Objective: find the biaxial strain in the (001) plane at which the density of Zn2TeS (P-4m2) reaches 4.88 g/cm³, within 0.01 g/cm³. Method: PET-OMat-S calculations in UPET 0.3.1. Only the settings 0, +1.2, +2.4 and +3.6 % can be run.

The first run, at +1.2 %, gives 4.83 g/cm³.
Status: too low. Because stretching a crystal usually lowers its density, the search moves to 0 %, which yields 4.88 g/cm³.
The result meets the target of 4.88 g/cm³ within tolerance. The search ends after two runs.